# Locating a given maximum zone-centre phonon frequency without LO shift among crystals that contain iodine

A search was made among 12 crystals that contain iodine for a maximum zone-centre phonon frequency without LO shift of 87 cm⁻¹, within 9 cm⁻¹, with each candidate calculated in turn using PBEsol in CP2K. For each candidate, the mean nearest-neighbour distance obtained in earlier calculations is listed in the table that follows.

| candidate | mean nearest-neighbour distance (Å) |
|---|---|
| CsKIBr (P4mm) | 3.42 |
| RbAgI2 (P-3m1) | 3.21 |
| RbK2BiI6 (Fm-3m) | 3.40 |
| Hg2As3I (C2/c) | 2.64 |
| Cs2PdI6 (I4/mmm) | 3.02 |
| BaLi2I4 (P-42m) | 2.86 |
| Ca2I2O (Cmmm) | 2.71 |
| Cs2SnPbI6 (P4/mmm) | 3.39 |
| TlAgI2 (I4/mcm) | 3.04 |
| Cu2IBr (R3m) | 2.47 |
| CuI (zinc blende) | 2.59 |
| Ag3IBr2 (P-6m2) | 2.88 |

Among crystals that contain iodine, a larger mean nearest-neighbour distance had been found mostly to go with a lower maximum zone-centre phonon frequency without LO shift in earlier results. The search made use of this trend.

RbAgI2 was calculated first, and its maximum zone-centre phonon frequency without LO shift was found to be 98 cm⁻¹. Being too high, the result led to the choice of Cs2SnPbI6, a crystal with a larger mean nearest-neighbour distance of 3.39 Å, which yielded 116 cm⁻¹. The result for Cs2SnPbI6 moved away from the target, contrary to the rule of thumb, which showed that the mean nearest-neighbour distance was not the only factor. To lower the result, a candidate with a larger mean nearest-neighbour distance was selected, namely CsKIBr (3.42 Å). It gave 93 cm⁻¹. This result identified the crystal that had been sought, after three runs.